In this part I wanted to find out which of 9 films that contain indium has a surface energy of 1.037 J/m², within 0.030 J/m². I calculated the surface energy for one candidate at a time with LDA in CP2K 2026.2. The table below lists the mean nearest-neighbour distance of each candidate, taken from earlier calculations.

| candidate | crystal structure | film | mean nearest-neighbour distance (Å) |
|---|---|---|---|
| AlGaInN3(100) | P2_1 | 9.8 Å | 1.8919 |
| In2IBr(010) | Amm2 | 9.3 Å | 3.0109 |
| ScInN2(001) | I4_1/amd | 4.5 Å | 2.1718 |
| InN(001) | rock salt | 18.6 Å | 2.3032 |
| Al3InBAs5(11-20) | R3m | 5.9 Å | 2.3047 |
| InBi(110) | zinc blende | 7.1 Å | 2.8767 |
| In2Ni3Bi2(001) | C2/m | 10.2 Å | 2.5309 |
| GaInSeS(100) | Pmn2_1 | 7.7 Å | 2.3847 |
| Al2InSbAs2(100) | Imm2 | 10.5 Å | 2.4918 |

Among films that contain indium, a larger mean nearest-neighbour distance mostly goes with a lower surface energy, according to earlier results. This helped me decide which candidate to try.

The first candidate I calculated was In2IBr(010), and its surface energy came out as 0.225 J/m². Since the result was below the target, I moved to a smaller mean nearest-neighbour distance and tried Al2InSbAs2(100) (2.4918 Å), which gave 0.706 J/m². A linear estimate from the last two results pointed to a mean nearest-neighbour distance of about 2.1346 Å. I picked ScInN2(001), with 2.1718 Å, as the closest remaining crystal and obtained 1.214 J/m². A straight line through the last two results puts the target at a mean nearest-neighbour distance of about 2.2833 Å. Of the candidates left, InN(001) (2.3032 Å) comes nearest, and it gave 1.036 J/m². That meets the target of 1.037 J/m² within the tolerance, so this is the crystal I wanted, found after four runs.